### Matching a required bulk modulus within a set of crystals of space group R3m

Calculations with MACE-MPA-0 in MACE are used to find, among 10 crystals of space group R3m, one whose bulk modulus equals 119.87 GPa within 9.00 GPa. One candidate is calculated at a time. For reference, the mean nearest-neighbour distances of the candidates, taken from earlier calculations, are as follows.

```
candidate   mean nearest-neighbour distance (Å)
Cu4PbP10                                 2.2521
TaMnB4                                   1.9064
HgGeSb2                                  2.7281
AlGa2InSb4                               2.7022
Co2NiRuSi8                               2.3304
Hf3TiC3N                                 2.2515
AgInTe2                                  2.7994
AlGa7As6N2                               2.2850
V2MnCoSb2                                2.4854
Sc3AlGaN5                                2.1675
```

Among crystals of space group R3m, a larger mean nearest-neighbour distance has mostly gone with a lower bulk modulus in earlier results, and the search uses this as a guide. The first calculation, for Co2NiRuSi8, yields 172.15 GPa. As the result exceeds the target, the next candidate should have a larger mean nearest-neighbour distance. V2MnCoSb2, with 2.4854 Å, yields 149.99 GPa. On a straight line through the last two points, the target corresponds to a mean nearest-neighbour distance of approximately 2.6961 Å. The nearest remaining crystal, AlGa2InSb4 (2.7022 Å), gives 47.12 GPa. The search ended without a match. Taken together, the results so far and the search rule place the wanted crystal at a mean nearest-neighbour distance between 2.4854 Å and 2.7022 Å, but none of the untried candidates falls in that range. The closest result was that of V2MnCoSb2, at 149.99 GPa.